# Strain along [0001] under uniaxial stress as a control on the uniaxial stress of Ti9Nb (P-6m2)

The task was to find the strain along [0001] under uniaxial stress that brought the uniaxial stress of Ti9Nb (P-6m2) to 5.622 GPa, within 0.600 GPa. Calculations were done with GFN1-xTB in tblite. The available runs covered -3, -1.5, +1.5 and +3 % and no other settings.

At +1.5 %, the first result was 2.681 GPa. So far the value had been too low. As more stretching needs more tensile stress, the search continued at +3 %, where the result was 5.282 GPa. This was within the tolerance, and the search ended after two runs.